The question addressed by these MACE-MPA-0 calculations in MACE is at which pressure the lattice parameter a of Al6C3N2 (R-3m) equals 3.22 Å, within a tolerance of 0.01 Å. Runs can be performed at 0, 3, 6 and 12 GPa, and at no settings in between.

The search begins at 0 GPa, with a result of 3.28 Å. At this point the result is too high. It is known that pressure usually shortens the lattice parameters. This points the search toward 3 GPa, where the value is 3.27 Å. Moving on in the same direction, the next run at 12 GPa yields 3.22 Å, as the previous step was not large enough. The result lies within the tolerance, and the search is complete after three runs.

The table below lists all runs described above, in the order in which they were made.

\begin{tabular}{lr}
\hline
pressure (GPa) & a (Å) \\
\hline
0 & 3.28 \\
3 & 3.27 \\
12 & 3.22 \\
\hline
\end{tabular}